Matching a wanted density among crystals that contain copper

Can one of 11 crystals that contain copper reach a density of 6.779 g/cm³? A match within 0.200 g/cm³ counts. We test candidates one after another with PBEsol, run in Quantum ESPRESSO. The table below gives the mean atomic mass of each candidate, which is known in advance.

\begin{tabular}{lrr}
\hline
candidate & structure & mean atomic mass (u) \\
\hline
Mg3CuAg4 & C222 & 71.0 \\
AlCu & C2/m & 45.3 \\
CuAuSb2 & P-3m1 & 126.0 \\
LiCuO & I4/mmm & 28.8 \\
CoNiCu & C2/m & 60.4 \\
Li2CuGe & F-43m & 37.5 \\
Cu2Ge & antifluorite & 66.6 \\
CuAg5Sn2 & Pm & 105.0 \\
Cu2HgSnSe4 & I-42m & 95.3 \\
InCuSiO4 & I2\_12\_12\_1 & 38.6 \\
InCuO2 & P-6m2 & 52.6 \\
\hline
\end{tabular}

A rule of thumb guides the next pick. In earlier results for crystals that contain copper, those with a higher mean atomic mass mostly have a higher density. The search begins with CuAuSb2. The calculation gives 10.020 g/cm³. Too high. Cu2Ge has a lower mean atomic mass, namely 66.6 u, so it comes next. It gives 7.618 g/cm³. A linear estimate points to a mean atomic mass near 45.9 u. The nearest remaining candidate is AlCu, with 45.3 u. Its result is 5.546 g/cm³. A linear estimate puts the ideal mean atomic mass at about 58.0 u. Among those left, CoNiCu is nearest with 60.4 u. It gives 9.386 g/cm³. A straight line through the last two results puts the target at a mean atomic mass of about 50.1 u. Of the crystals left, InCuO2 comes closest, at 52.6 u. It gives 6.686 g/cm³. That matches the target of 6.779 g/cm³. The search ends here, after five runs.